**Finding a crystal with the right electron affinity among films that contain oxygen**

Our question: among 12 films that contain oxygen, which one has an electron affinity of 2.019 eV, to within 0.100 eV? Each candidate is calculated separately with rSCAN in VASP 6.6.1. The geometry of each crystal comes from an earlier relaxation with PBE, a separate method.

The table below lists the band gap of each candidate, taken from earlier calculations.

```
candidate,crystal structure,film,band gap (eV)
SrSnO3(001),Pnma,11.6 Å,1.63
MgZnO2(11-20),R-3m,9.1 Å,1.54
HfTiO4(100),I-4m2,7.8 Å,3.31
ZnBeO2(11-20),P3m1,5.9 Å,3.02
TiSiO4(010),Cmmm,12.7 Å,1.42
ZrO2(001),P2_1/c,5.3 Å,4.33
Li2NbSbO6(11-20),R-3,10.4 Å,2.49
TaAlO4(110),I4_1md,9.2 Å,3.49
MgO(10-10),P6_3/mmc,12.2 Å,3.60
Y2O3(010),Pbcn,5.8 Å,3.15
HfO2(010),Pca2_1,10.1 Å,3.94
ZrHfSeO3(010),–,"10 Å, Se at the surface",2.20
```

For films that contain oxygen, earlier results suggest that a larger band gap usually goes with a smaller electron affinity. This helps us decide which candidate to try.

1. Starting with SrSnO3(001), we get an electron affinity of 4.614 eV.
2. To bring the value down toward the target, we try MgO(10-10), with a larger band gap of 3.60 eV. The result is 1.988 eV.

This is within the tolerance of the target, so this crystal is the one we were looking for.